**Finding the pressure at which CaF2 (fluorite) reaches a target lattice thermal conductivity at 300 K**

Here the task is to tune the pressure until the lattice thermal conductivity at 300 K of CaF2 (fluorite) is 19.09 W/(m K), within 0.50 W/(m K). The runs are done with PBEsol in GPAW 26.7.0. The settings you can choose from are 0, 2, 4 and 8 GPa, and nothing in between can be run.

The first run, at 4 GPa, gives 13.61 W/(m K). The result is too low, but a single run cannot tell us which way to move. A second run at 2 GPa gives 11.69 W/(m K). A straight line through the last two runs reaches the target at about 9.7 GPa. The nearest available setting is 8 GPa, which gives 18.82 W/(m K). We are within the tolerance now, so the search stops here after three runs.

Here are all of these runs together, in the order we carried them out.

| pressure (GPa) | lattice thermal conductivity at 300 K (W/(m K)) |
|---|---|
| 4 | 13.61 |
| 2 | 11.69 |
| 8 | 18.82 |